I looked for the biaxial strain in the (0001) plane at which the volume per atom of WMo2Te2Se2S2 (P3m1) comes to 21.344 Å³, within 0.050 Å³, using r2SCAN+D3(BJ) in the unnamed code. We can only run the calculations at -3, -2, -1 and 0 %.

The first setting is 0 %. The result is 21.688 Å³. The value so far is too high. Since stretching a crystal usually gives it more volume, the next run was -1 %, which gave 21.334 Å³.

This lies within the tolerance of the target, which ends the search. An interpolation between the runs places exactly 21.344 Å³ at about -0.97 %.